Using r2SCAN in the unnamed code, we calculate the minimum direct gap of 10 crystals that contain tungsten one by one until we find a value within 0.03 eV of 1.26 eV. Keep in mind that the geometries come from an earlier relaxation with PBE+D3(BJ).

The table below gives the known mean atomic mass of each candidate.

```
candidate  structure  mean atomic mass (u)
WMoSe2S2        P3m1                  83.6
W2Se3S          P3m1                 106.1
W2Se3S         P-3m1                 106.1
WSeS           P-6m2                  98.3
WMoTe4            Cm                 131.7
W3MoSe8        P-6m2                 106.6
WMoSe4         P-6m2                  99.3
WMoS4           C2/m                  68.0
WMoS4          P-6m2                  68.0
WS2         P6_3/mmc                  82.7
```

For crystals that contain tungsten, previous results indicate that the minimum direct gap mostly falls as the mean atomic mass rises: a higher mean atomic mass tends to mean a smaller minimum direct gap. The choice of candidate follows this trend.

Starting with WS2, we obtain 1.96 eV.

Too high. We move to a crystal with a higher mean atomic mass, namely WMoTe4 (131.7 u), which gives 1.07 eV.

That is below the target, so the next candidate should have a lower mean atomic mass: W3MoSe8, whose mean atomic mass is 106.6 u. It gives 1.38 eV.

Where this leaves us: the wanted crystal should have a mean atomic mass no lower than 106.6 u and no higher than 131.7 u. No candidate left untried meets that condition, so the search is closed after three runs. The best result was 1.38 eV, obtained for W3MoSe8.